Finding a wanted density among crystals that contain arsenic

Which of 11 crystals that contain arsenic has a density of 3.3 g/cm³, to within 0.2 g/cm³? We calculate the density one candidate at a time with r2SCAN in VASP 6.6.1. For guidance, the table below gives the known mean atomic mass of each candidate.

```
candidate	mean atomic mass (u)
LaYRh2As2 (Pmm2)	97.25
AlInAs2 (P-4m2)	72.91
CdGeAsP (Cc)	72.73
AlGa3In2Sb5As (Cm)	95.79
MgCdGe2As4 (I-4)	72.71
Li6BiAs (P4/mmm)	40.69
Nb2AsP (Cc)	72.93
B6AsP5 (Cm)	24.55
Al8As5P3 (Amm2)	42.71
GaAl3As4 (Cc)	56.29
Ga4SbAs5 (I-4)	77.53
```

Among crystals that contain arsenic, a higher mean atomic mass has in earlier results mostly gone with a higher density, and we use this to pick the next candidate.

First we calculate Nb2AsP and obtain 7.2 g/cm³.

The result is above the target. Next is B6AsP5, with a lower mean atomic mass of 24.55 u, which gives 3.4 g/cm³.

The search ends here, since this crystal is the one sought.